Out of 14 crystals that contain indium, I wanted one whose band gap came to 0.186 eV within 0.030 eV. I ran rev-vdW-DF2 calculations in VASP 6.6.1, one candidate after another. All structures had been relaxed with PBE+D3(BJ) first, and the calculations here were done on those.

Here is the mean atomic mass for each candidate, which was known beforehand.

```
candidate,mean atomic mass (u)
InSe (R3m),97
InSbTe3 (R3m),124
InS (NiAs type),73
GaInS2 (P-3m1),62
Ga2In2TeSe3 (R3m),92
Ga7InTe3Se5 (P3m1),86
Al2GaIn9Se12 (P31m),88
AlGa2In9Se12 (P31m),89
InSbTe2Se (Cm),114
In2Te3 (C2/m),122
GaIn3S4 (Cm),68
InS (C2/m),73
In2Te3 (R-3m),122
Ga3InSe4 (P3m1),80
```

In earlier results for crystals that contain indium, the band gap was mostly smaller when the mean atomic mass was higher, which I used to pick the next candidate. My first pick was GaIn3S4, with a result of 0.709 eV. Too high, so I moved to a higher mean atomic mass and tried InSe, whose mean atomic mass is 97 u. The result was 0.185 eV. That was within the tolerance of the target, so this crystal was the one I was looking for.